Question: which of 13 crystals of two elements has a band gap of 1.7 eV, within 0.3 eV? The band gap is calculated with G0W0@PBEsol in VASP, one candidate at a time. The geometries come from an earlier relaxation with PBEsol. The mean atomic mass of each candidate is already known:

```
candidate,mean atomic mass (u)
TiO2 (P2_1/c),27
NbMo (CsCl type),94
SrTe (rock salt),108
BaF2 (fluorite),58
MgC2 (C2/c),16
SrC2 (C2/c),37
HgS (P3_121),116
TiO2 (fluorite),27
Mg3As2 (P-3m1),45
LiF (wurtzite),13
ScN (P6_3/mmc),29
SiO2 (Fd-3m),20
Y2O3 (P-3m1),45
```

In crystals of two elements, the band gap is mostly smaller where the mean atomic mass is higher. Earlier results show this, and we use it to choose. The first candidate is SrTe. Its band gap comes out at 2.7 eV. The last result is too high. So a crystal with a higher mean atomic mass is next: HgS, with 116 u. It gives 1.7 eV. This crystal matches the target 1.7 eV. The search stops after two runs.